Selecting from crystals that contain nitrogen by mean nearest-neighbour distance

Which of 11 crystals that contain nitrogen has a mean nearest-neighbour distance within 0.010 Å of 2.193 Å? Candidates are calculated one by one with r2SCAN in the unnamed plane-wave code. The candidates and their known mean atomic mass are as follows.

| candidate | mean atomic mass (u) |
|---|---|
| Hf3Ge3N8 (R-3m) | 62 |
| MgGeN2 (I-42d) | 31 |
| MoN (rock salt) | 55 |
| NbMoN2 (Pnnm) | 54 |
| BSbN2 (R3m) | 40 |
| NbRuCN (R3m) | 55 |
| Sc3Al3Ga3In2BN12 (P3) | 35 |
| NbWCN (P3m1) | 76 |
| AlGa5N6 (P31m) | 38 |
| In2PN (P3m1) | 69 |
| Sc3In2N5 (C2/m) | 43 |

In earlier results for crystals that contain nitrogen, the mean atomic mass and the mean nearest-neighbour distance mostly rise together: a higher mean atomic mass comes with a larger mean nearest-neighbour distance. This is used to select candidates.

The first candidate is NbRuCN, with a mean nearest-neighbour distance of 2.072 Å. To bring the value up, Hf3Ge3N8 is calculated next, with a higher mean atomic mass of 62 u. It yields 1.974 Å. The result for Hf3Ge3N8 moved away from the target, against the rule of thumb, so mean atomic mass alone does not decide the outcome. The search continues. Since the value is below the target, a crystal with a higher mean atomic mass is chosen next. This is NbWCN (76 u), which gives 2.194 Å. This is within the tolerance. The search ends after three runs with this crystal.